Among 9 crystals that contain aluminium, one with an elastic constant C33 of 109 GPa, within 10 GPa, was sought. Each candidate was calculated in turn with PBEsol in VASP. Values of the formation energy from earlier calculations are given below for all candidates.

| candidate | structure | formation energy (eV/atom) |
|---|---|---|
| KNaAl2Ge2 | P4mm | −0.1931 |
| Al6TeO12 | R-3 | −2.6218 |
| Y3AlO6 | R3 | −3.4531 |
| AlInCdSe4 | I-4 | −0.6546 |
| Al3CuAs2S2 | P-4m2 | −0.5999 |
| Mg2AlCuSe4 | I-42m | −0.8945 |
| Sc2AlInN4 | R3m | −1.2696 |
| Al2InAs3 | I-4m2 | −0.3420 |
| Al5Sb3P2 | R3m | −0.2150 |

For crystals that contain aluminium, a higher formation energy had mostly gone with a lower elastic constant C33 in earlier results, and this was used to decide which candidate to try.

For Al2InAs3, the first candidate, the elastic constant C33 came out as 95 GPa. Since the value fell short of the target, Al3CuAs2S2, with its lower formation energy of −0.5999 eV/atom, was taken next, giving 108 GPa. The crystal sought had been found, after two runs.